**The maximum zone-centre phonon frequency without LO shift of crystals that contain indium: picking a crystal that meets a target**

The task: among 11 crystals that contain indium, find one with a maximum zone-centre phonon frequency without LO shift of 530.0 cm⁻¹, give or take 20.0 cm⁻¹. Each candidate is calculated separately with PET-OMat-S, using UPET. Here is the volume per atom of each candidate, taken from earlier calculations.

```
candidate     structure  volume per atom (Å³)
Mn4In5Ni         P4/mmm                  17.1
ScAlIn4N6          P3m1                  14.9
In2Au2Bi           P3m1                  25.8
Ga2In2SbAs2P       Pmm2                  27.3
Sr2InPS6           Pmm2                  24.7
In8Sb3As5          Pmm2                  32.2
Sc4AlInN6          C2/m                  11.3
GaInBAs3           Imm2                  21.9
Ga5InAs6           P3m1                  24.8
Sc4In3N7           C2/m                  12.2
InNi2Cu            Amm2                  13.3
```

Earlier results for crystals that contain indium show that those with a larger volume per atom mostly have a lower maximum zone-centre phonon frequency without LO shift. We use this to guide the choice.

Our first calculation is for Sc4AlInN6, and it gives a maximum zone-centre phonon frequency without LO shift of 659.6 cm⁻¹.

Since the result exceeds the target, the next candidate has a larger volume per atom. This is ScAlIn4N6 (14.9 Å³), which gives 714.9 cm⁻¹.

The value for ScAlIn4N6 went the wrong way. This shows that the volume per atom is only a rough guide. Since the result exceeds the target, the next candidate has a larger volume per atom. This is Sr2InPS6 (24.7 Å³), which gives 477.9 cm⁻¹.

Drawing a straight line through the last two points, we expect the target near a volume per atom of 22.5 Å³. The closest candidate left is GaInBAs3, at 21.9 Å³. Its result is 541.6 cm⁻¹.

That matches the target of 530.0 cm⁻¹, so the search ends with this crystal.